Finding the share of Pt replaced by Ir that gives PdPtGe (Pm) its wanted lattice parameter b

Which share of Pt replaced by Ir gives PdPtGe (Pm) a lattice parameter b of 3.76 Å, within 0.01 Å, is the question here, and calculations with PET-OMat-S in UPET settle it. Only the settings 0, 33.3, 66.7 and 100 % enter the calculations, so the answer must come from among them.

Starting at 66.7 %, we find 3.73 Å.

The first value is too low, but the way up is not yet clear. A run at 100 % gives 3.77 Å. The value now falls within the tolerance, which ends the search after two runs.